The question here is simple: which biaxial strain in the (11-20) plane gives Ti5Al2C3 (R-3m) an in-plane stress of -7.9 GPa, to within 0.7 GPa? We answer it step by step with r2SCAN calculations in the unnamed plane-wave code. We are limited to a fixed set of settings here, namely -2, -1, +1 and +2 %, so no other values can be chosen.

The first run, at -1 %, gives -3.8 GPa. At the moment the value is too high. It helps to recall that more stretching needs more tensile stress. Following this, we choose -2 %, and the result is -7.9 GPa. This lies within the tolerance, so the search is finished after two runs.